For CdF2 (fluorite), find the pressure that gives a lattice parameter a of 5.2619 Å, to within 0.0070 Å. You compute each setting with r2SCAN in GPAW. You can run the calculation only at 0, 3, 6, 9 and 12 GPa.

You start at 0 GPa and obtain 5.3818 Å. The current value is too high. From physics we know that pressure usually shortens the lattice parameters, so 6 GPa is the sensible next choice. It yields 5.2993 Å. The last two runs, joined by a straight line, suggest about 8.7 GPa. The closest available choice is 9 GPa, and it yields 5.2641 Å. This lies within the tolerance, so the search stops.